We look for a crystal with a minimum direct gap of 4.069 eV, within 0.200 eV. There are 12 crystals of space group Cm to choose from. Each candidate is calculated on its own, with HSE06 in VASP 6.6.1. Before these calculations, the structures were relaxed with a different method, PBEsol.

For every candidate, the mean atomic mass is known in advance. Here it is.

```
candidate  mean atomic mass (u)
AlGa3O6                   33.21
Si2Ge3Sn                  65.46
Al4SbAs3                  56.81
HfSiC2                    57.65
Mg2MoSiO7                 25.88
CdHg2Te3                 149.40
Si3Ge3Sn2                 67.45
Al4SbAs2P                 51.31
Ta3VO10                   53.84
ScAl2InO6                 30.97
AlIn3O6                   46.74
ScIn5N6                   58.59
```

For crystals of space group Cm, earlier results show that a higher mean atomic mass mostly goes with a smaller minimum direct gap. We use this to pick the next candidate.

The search begins with Si3Ge3Sn2, which gives 0.843 eV. This falls short. We try Mg2MoSiO7, with a lower mean atomic mass of 25.88 u. It gives 4.107 eV. This is the crystal we were looking for.